For KLaCl4 (R-3m), the density should come to 3.8 g/cm³, within 0.1 g/cm³. Calculations with PET-MAD-S 1.6+D3(BJ) in UPET determine the share of Cl replaced by Br needed. Calculations are available only at the following settings: 0, 25, 50, 75 and 100 %.

Starting at 50 %, the run gives 3.5 g/cm³. The value is below the target, but the direction is not yet known, so we try 0 %. This gives 3.0 g/cm³.

Drawing a straight line through the last two results puts the target near 80 %. At the nearest setting, 75 %, the result is 3.8 g/cm³. Here the result meets the tolerance, and the search ends.